### Finding the right maximum zone-centre phonon frequency without LO shift among crystals of space group Imm2 that contain phosphorus

Among 9 crystals of space group Imm2 that contain phosphorus, one was sought with a maximum zone-centre phonon frequency without LO shift of 340 cm⁻¹, within 4 cm⁻¹. The PET-OMAD-S+D3(BJ) calculations, run in UPET, took one candidate at a time.

Earlier calculations had already given the bulk modulus of each candidate, as listed below.

| candidate | bulk modulus (GPa) |
|---|---|
| Ga3SbAsP | 68 |
| AlGaInP3 | 80 |
| Al4GaP5 | 87 |
| Al3In2As4P | 69 |
| Ga2In3AsP4 | 72 |
| Al3AsP2 | 82 |
| Al3SbAsP | 71 |
| In3AsP2 | 66 |
| Ga5As3P2 | 75 |

The choice of candidates drew on a pattern seen earlier in crystals of space group Imm2 that contain phosphorus: where the bulk modulus was higher, the maximum zone-centre phonon frequency without LO shift was mostly higher as well.

1. The first candidate was Al3SbAsP, with a maximum zone-centre phonon frequency without LO shift of 408 cm⁻¹.
2. Too high, and the search moved to a lower bulk modulus, choosing In3AsP2 (66 GPa), which gave 339 cm⁻¹.

That was close enough to 340 cm⁻¹, so this crystal was the one the search had been looking for. It took two runs.